The question addressed is which of 9 crystals that contain titanium has a shear modulus of 49.8 GPa, within 5.0 GPa. The shear modulus is calculated one candidate at a time with PET-OMat-S in UPET 0.3.1. For each candidate, the formation energy has been determined in earlier calculations. These values are collected in the table below.

| candidate | structure | formation energy (eV/atom) |
|---|---|---|
| Zr3TiZnAl3 | Pm | -0.3736 |
| TiSn3Se2S6 | C2 | -0.5434 |
| Zr2Ti3N5 | C2/m | -1.7430 |
| Hf2TiCN2 | P3m1 | -1.5441 |
| Ti5CN4 | Immm | -1.6172 |
| TiTaMo2Si4 | Pmm2 | -0.3235 |
| HfTiC | R3m | -0.6603 |
| Zr2TiMoSi8 | P2 | -0.5111 |
| TiCo2PtSi4 | Pm | -0.4903 |

Among crystals that contain titanium, a higher formation energy has mostly been found together with a lower shear modulus in earlier results. The choice of the next candidate is guided by this. A first calculation was made for TiCo2PtSi4, giving 57.0 GPa. Since the result was too high, Zr3TiZnAl3 was chosen next for its higher formation energy of -0.3736 eV/atom. A value of 47.3 GPa was obtained. Since this crystal meets the target, it is taken as the result of the search, which required two runs.